### Finding the share of Ge replaced by Si that sets the lattice parameter b of ZrGe2 (Cmcm)

Calculations with MACE-MPA-0 in MACE are used to locate the share of Ge replaced by Si at which the lattice parameter b of ZrGe2 (Cmcm) equals 3.70 Å to within 0.01 Å. Runs are available only at 0, 25, 62.5, 75 and 100 %.

The search starts at 25 %, where the value is 3.77 Å. The result is above the target. To learn the direction, a run at 75 % follows, which gives 3.70 Å. The result matches the target of 3.70 Å within the tolerance, so the search stops after two runs.